Target: a band gap of 3.36 eV for AlH3 (R-3c), within 0.04 eV, set by thickness of a film with (11-20) faces. Runs use HSE06 in VASP. All calculations use structures relaxed earlier with PBEsol. Settings other than 4.4, 6.6, 8.8 and 11 Å are not available.

A first run at 4.4 Å yields 4.16 eV.

The first run used an extreme setting and gave a value that is too high, which leaves settings on one side only. The next is 6.6 Å, giving 3.36 eV. This meets the target within the tolerance, and no further runs are needed.